The question is which of 10 crystals that contain vanadium reaches an effective hole mass of 1.083 mₑ, within 0.060 mₑ. Each candidate is calculated in turn, with r2SCAN in the unnamed code. The candidates and their band gap, as known from earlier calculations, are as follows.

| candidate | structure | band gap (eV) |
|---|---|---|
| Na3V6N11 | P4bm | 1.02 |
| V3In3N8 | P-6 | 0.31 |
| YV2AlO8 | I-4 | 2.44 |
| V2In4O7 | P-3m1 | 0.54 |
| V4Fe4Bi3Sb | P-43m | 0.59 |
| V4Fe4BiAs3 | P-43m | 0.53 |
| Li2NbVO6 | P4/m | 1.01 |
| YV2GaO8 | I-4 | 2.26 |
| Ca3VO4 | Pm-3m | 2.52 |
| TaNbV2O10 | Pm | 2.05 |

Among crystals that contain vanadium, a larger band gap mostly goes with a larger effective hole mass, according to earlier results. We use this to choose the next candidate.

Start with YV2AlO8. The run gives 1.738 mₑ. Above the target. Next candidate: TaNbV2O10, with a smaller band gap of 2.05 eV. Result: 2.392 mₑ. This step went away from the target, although the rule of thumb said otherwise. So the band gap does not explain everything. TaNbV2O10 is set aside, and the search continues. To bring the value down, the next candidate has a smaller band gap: Li2NbVO6 (1.01 eV). It returns 1.786 mₑ. This is too high. The next choice is V3In3N8, whose band gap is smaller, at 0.31 eV. It gives 0.959 mₑ. A straight line through the last two results puts the target at a band gap of about 0.41 eV. Closest among those left is V4Fe4BiAs3 (0.53 eV), which gives 1.110 mₑ. This crystal meets the target. The search is complete.